Using SevenNet-0 in SevenNet, the mean nearest-neighbour distance is calculated for candidates from a set of 14 crystals of space group P3m1 that contain tin, one after another, until one reaches 2.90 Å within 0.05 Å.

Before the search, the mean atomic mass of all candidates is known. The values are given below.

| candidate | mean atomic mass (u) |
|---|---|
| SiGe2Sn | 73.01 |
| Sn3TeSeS | 99.13 |
| ZrHfSnS6 | 64.53 |
| BaSnCO | 71.01 |
| Si3SnO8 | 27.58 |
| Si3Ge2Sn | 58.04 |
| Co7Ag2Sn2Bi | 89.56 |
| Co3Pt4Sn4 | 130.18 |
| Si3GeSn2 | 65.72 |
| ZrHfSnO6 | 53.82 |
| ZrHfSnSe6 | 95.81 |
| SiSn2CO8 | 33.79 |
| SnGeSiC | 57.86 |
| BaGa4Sn | 89.16 |

Earlier results for crystals of space group P3m1 that contain tin show that those with a higher mean atomic mass mostly have a larger mean nearest-neighbour distance. This guides the choice of candidates. The search begins with SiGe2Sn, and the calculation gives 2.52 Å. Since the result is below the target, a crystal with a higher mean atomic mass is chosen next. This is Sn3TeSeS, whose mean atomic mass is 99.13 u, and its result is 2.89 Å. Since this result is within the tolerance of the target value, the search among the candidates is complete.